For NaLi2Sb (Heusler), we looked for the pressure at which the lattice parameter a was 6.44 Å, give or take 0.02 Å. We ran PET-MAD-S 1.6+D3(BJ) in UPET at one setting after another. We could only run calculations at 0, 2.5, 5 and 7.5 GPa, so we limited the search to these settings.

At 0 GPa, the first calculation gave 6.69 Å. At this point the value was too high. We knew that pressure usually shortens the lattice parameters, so we chose 2.5 GPa as the next setting, on the side that this pointed to. It gave 6.54 Å. We drew a straight line through the last two results. It crossed the target at about 4.2 GPa, so we ran the nearest available setting, 5 GPa, and got 6.43 Å. This met the target of 6.44 Å within the tolerance, so we stopped.

For reference, every run from the steps above is collected here in the order it was carried out.

```
pressure (GPa)  a (Å)
0                6.69
2.5              6.54
5                6.43
```